Task: pick out, from 17 crystals that contain sodium, one with a transverse speed of sound of 1.74 km/s (within 0.06 km/s). The transverse speed of sound comes from PET-OMat-S+D3(BJ) runs in UPET, one crystal per run. For each candidate we already have the mean atomic mass:

```
candidate       structure  mean atomic mass (u)
Na2S         antifluorite                    26
Na4Se5S                Cm                    52
CsNaPb2Cl6         P4/mmm                    78
Na2CdSe2             Ibam                    63
NaBeBi           P6_3/mmc                    80
Cs2NaScCl6          Fm-3m                    55
K2Na2H4SeS3            Cm                    25
Na3SbS3               R3c                    41
Na2MgSe2             Ibam                    46
NaLiAlCoO4             Cm                    22
NaIn2AgSe4            I-4                    85
Na2PdC2             P-3m1                    35
NaLi5Bi2             P3m1                    59
NaLi5Sb2             P3m1                    38
CsNaPb2Br6         P4/mmm                   105
Cs2NaAlCl6          Fm-3m                    53
K2Na2H4Se3S            Cm                    33
```

Among crystals that contain sodium, a higher mean atomic mass mostly goes with a lower transverse speed of sound. We use this to choose the next candidate. CsNaPb2Br6 comes first. Its transverse speed of sound is 1.44 km/s. A lower mean atomic mass should bring the value up. So we try NaIn2AgSe4, at 85 u. The result is 1.32 km/s. Against the rule of thumb, NaIn2AgSe4 takes us further from the target. The mean atomic mass is clearly not the only factor. We keep going. A lower mean atomic mass should bring the value up. So we try CsNaPb2Cl6, at 78 u. The result is 1.70 km/s. That matches 1.74 km/s. The search ends after three runs.